Here the goal is a density of 6.49 g/cm³ for ZnHgSeS (R3m), within 0.01 g/cm³, and the setting to vary is biaxial strain in the (0001) plane. All runs use PBEsol in GPAW 26.7.0. Runs were only possible at -1, -0.5, 0, +0.5 and +1 %, so the answer is limited to those points.

Starting at -1 %, the result is 6.64 g/cm³. Here the physics helps: stretching a crystal usually lowers its density. With the current value too high, the search moves to -0.5 %, giving 6.60 g/cm³.

From a linear estimate through the last two runs, the target should be near +0.87 %. The closest available setting, +1 %, gives 6.48 g/cm³. With that, the target is met within tolerance and no further runs are needed.